Finding the biaxial strain in the (001) plane that gives Ti2VWS8 (Cmm2) a target density

Find the biaxial strain in the (001) plane for which the density of Ti2VWS8 (Cmm2) is 4.340 g/cm³, to within 0.010 g/cm³. The density comes from PBEsol calculations in VASP. The available settings are 0, +1.2, +2.4 and +3.6 %. There are no runs at any other setting.

We start at 0 %. That gives 4.479 g/cm³. The value so far is too high. Since stretching a crystal usually lowers its density, the next setting to try is +1.2 %, on the side that this points to. It gives 4.411 g/cm³. On a straight line through the last two results, the target sits at about +2.5 %. At +2.4 %, the nearest setting, we get 4.341 g/cm³. That is close enough to 4.340 g/cm³, within the tolerance, so the search ends after three runs.